Goal: find the number of layers at which the electron affinity of BN (Fmm2) reaches 1.831 eV, within 0.020 eV. Calculations with rev-vdW-DF2 in Quantum ESPRESSO. The grid of settings is fixed at 1, 2, 3 and 5 layers, so every run has to use one of these.

The starting run, at 1 layer, yields 1.784 eV. Too low on the first run, which already used an extreme setting. The search can only continue on the opposite side. 3 layers gives 2.095 eV. 1 layer and 3 layers bracket the target. Run at 2 layers gives 1.836 eV. This is within tolerance of the target, so the search ends.